# Setting the strain along [010] under uniaxial stress to reach a chosen mean nearest-neighbour distance in Hf3SiO8 (Immm)

We want to find the strain along [010] under uniaxial stress at which the mean nearest-neighbour distance of Hf3SiO8 (Immm) reaches 1.929 Å, within 0.001 Å. We answer this with calculations using PBE in VASP 6.6.1. The runs are limited to -1.6, -0.8, 0, +0.8 and +1.6 %.

The first result, at +1.6 %, is 1.932 Å. The result was too high, so the setting had to change. From physics, stretching a crystal usually moves its atoms apart. This points to 0 %, which gave 1.927 Å. We draw a straight line through the last two results. It meets the target at about +0.64 %. So we run at +0.8 %, the closest available setting, and get 1.929 Å. This is within the tolerance of the target, so the search ends.